Which share of In replaced by Ga gives ScInN2 (R-3m) a mean nearest-neighbour distance of 2.170 Å, within 0.003 Å? We find out by calculation with PET-OMAD-S in UPET 0.3.1. Runs are available only at 0, 33.3, 66.7 and 100 %.

At 33.3 %, the first run yields 2.213 Å. We are above the target. To learn the direction, a second run is needed. At 100 % it gives 2.162 Å. One result at 33.3 % and one at 100 % enclose the target. The next setting, 66.7 %, lies in between. It yields 2.169 Å. This meets the target within the tolerance. The search took three runs.